# Searching crystals of four elements for a wanted band gap

Which of 10 crystals of four elements has a band gap of 2.4 eV, within 0.1 eV? We calculate the band gap for one candidate at a time. Each run uses RPBE in SIESTA. We start from known values. The table shows the formation energy of each candidate, taken from earlier calculations.

| candidate | formation energy (eV/atom) |
|---|---|
| LiCo2CuO4 (C2/m) | -0.9574 |
| ScAlGaN3 (Imm2) | -0.9806 |
| Sr2ZrTiO6 (Pmm2) | -3.1235 |
| Ba2AgAuBi2 (P-3m1) | -0.7695 |
| K2TaNbO6 (R3m) | -2.5287 |
| TaNbAg2O6 (R3) | -1.8723 |
| Zr3CoPd2Ge3 (Amm2) | -0.7426 |
| HgSiCS (P3m1) | 0.2621 |
| CaTi2PbO6 (P4/mmm) | -2.6344 |
| Pb2BiSbS6 (C2/m) | -0.2654 |

Earlier results for crystals of four elements show a trend. Those with a higher formation energy mostly have a smaller band gap. We use this to choose the next candidate.

1. Pb2BiSbS6 is calculated first. Its band gap is 0.0 eV.
2. We are below the target. Next is CaTi2PbO6, with a lower formation energy of -2.6344 eV/atom. Its result is 1.8 eV.
3. The result is below the target. The next candidate should have a lower formation energy. We take Sr2ZrTiO6, whose formation energy is -3.1235 eV/atom. It gives 2.5 eV.

The value agrees with 2.4 eV within the tolerance. So this crystal is the one we wanted.